We look for a crystal with a volume per atom of 12.601 Å³ within 0.200 Å³ among 15 crystals that contain ruthenium. Each candidate gets its own SevenNet-l3i5 calculation in SevenNet. We start from the known mean atomic mass of all candidates:

```
candidate           mean atomic mass (u)
Rh3Ru5 (Im-3m)                    101.76
Mn2RuSi (F-43m)                    59.76
SrCaScRuO6 (R3)                    36.97
Mn4Ru2SiGe (P-4m2)                 65.33
TiRuO3 (R3c)                       39.39
RuRe5 (P-62m)                     172.02
LiY2Ru (Heusler)                   71.46
Co7Ru (P4/mmm)                     64.20
Ta2NbRu3 (P4/mmm)                 126.34
Ba2NbRuO6 (P4/mmm)                 56.46
RuWCN (P3m1)                       77.73
TiRuO3 (Cc)                        39.39
Sr2HfRuO6 (P4/mmm)                 55.08
ZrRuPb2O6 (Amm2)                   70.27
GaRu (CsCl type)                   85.40
```

Among crystals that contain ruthenium, a higher mean atomic mass mostly goes with a larger volume per atom, according to earlier results. This guides our choice of candidates.

1. We start with Rh3Ru5, which gives 14.002 Å³.
2. Since the value is too high, we choose GaRu, with a lower mean atomic mass of 85.40 u, and obtain 13.976 Å³.
3. The result exceeds the target. Next comes Mn4Ru2SiGe, whose mean atomic mass is lower at 65.33 u, and it yields 12.528 Å³.

That matches the target 12.601 Å³ within the tolerance, and the search stops at this crystal after three runs.